Calculations with PBEsol in VASP 6.6.1 determine which strain along [100] under uniaxial stress brings the volume per atom of MnCoNi2 (Pmmm) to 10.563 Å³, within 0.007 Å³. For this search, runs are limited to -2.4, -1.6, -0.8 and 0 %.

At 0 %, the first calculation yields 10.655 Å³. So far the result is too high. It is known that stretching a crystal usually gives it more volume. The next setting is therefore -1.6 %, and it yields 10.565 Å³. The result matches 10.563 Å³ within the tolerance. The search ends here.